Screening crystals of space group P-6 that contain phosphorus by density

We search 12 crystals of space group P-6 that contain phosphorus for a density of 3.12 g/cm³, within 0.20 g/cm³. Each candidate is calculated in turn with PBEsol in VASP.

The mean atomic mass of each candidate is already known. It is listed below.

```
candidate    mean atomic mass (u)
Mn3Pd3AsP2                  68.99
Ca3Ag3Sb2P                  79.82
Si3Sn3P8                    49.16
Ti2Co12P7                   48.56
Ag3Pb3AsP2                 120.23
Ca3Li3SbAsP                 40.97
V3Ga3P8                     43.56
Mn3Co3AsP2                  53.16
Mn3Fe3SbP2                  57.34
Ta2Co12P7                   61.23
Hf2Ru2AsP                  110.84
TaNbP2                      83.95
```

In earlier results for crystals of space group P-6 that contain phosphorus, mean atomic mass and density mostly rise together. We pick candidates with this in mind.

1. Ta2Co12P7 is calculated first. The density is 9.31 g/cm³.
2. The result exceeds the target. We move to Ca3Li3SbAsP, with a lower mean atomic mass of 40.97 u, and get 3.20 g/cm³.

This is the crystal sought. The search ends after two runs.